This search targets a minimum direct gap of 0.427 eV, within 0.100 eV, among 11 crystals of two elements. Each candidate is calculated separately with LDA in VASP. Previous calculations provide the following values of volume per atom for the candidates:

```
candidate,volume per atom (Å³)
SnF2 (fluorite),15.6
BeSe (zinc blende),16.5
BaTe (rock salt),41.1
Ag2Se (Pn-3m),28.0
ZnTe (wurtzite),27.1
V2O5 (P2_1/m),10.8
HfS2 (Pca2_1),18.6
AlN (zinc blende),10.3
LaCl3 (P6_3/m),24.8
ZrO2 (fluorite),10.6
In2Te3 (Cc),34.0
```

For crystals of two elements, a smaller minimum direct gap has mostly been found together with a larger volume per atom, and the selection relies on this.

1. First, ZrO2 is calculated, yielding 3.777 eV.
2. The value is too high. Next comes In2Te3, with a larger volume per atom of 34.0 Å³, giving 0.366 eV.

This is the crystal sought, and the search ends after two runs.